### Determination of the share of Pd replaced by Pt required for a target Poisson's ratio in Pd2SiGe (Pmn2_1)

The aim was to identify the share of Pd replaced by Pt at which Pd2SiGe (Pmn2_1) has a Poisson's ratio of 0.3484, within 0.0010. To this end, MACE-MPA-0 calculations were carried out with MACE. Only the settings 25, 50, 75 and 100 % could be sampled in the calculations.

At 50 %, a value of 0.3427 was obtained. A second run at 75 % was made to determine the direction, since the first value was too low. It yielded 0.3487. Agreement within the tolerance was thereby reached after two runs, and the search was ended. Interpolation between the runs places a value of exactly 0.3484 at about 73.7 %.